We want the biaxial strain in the (0001) plane at which AlN (wurtzite) has a density of 3.19 g/cm³, to within 0.01 g/cm³. To find it we run PBEsol in GPAW at several settings. Calculations can be done at -2, -1, 0, +1 and +2 %, and at no other setting.

The first run, at 0 %, gives 3.23 g/cm³.

The value so far is too high. Since stretching a crystal usually lowers its density, the next setting to try is +1 %, which gives 3.19 g/cm³. This is within the tolerance, and the search is complete after two runs.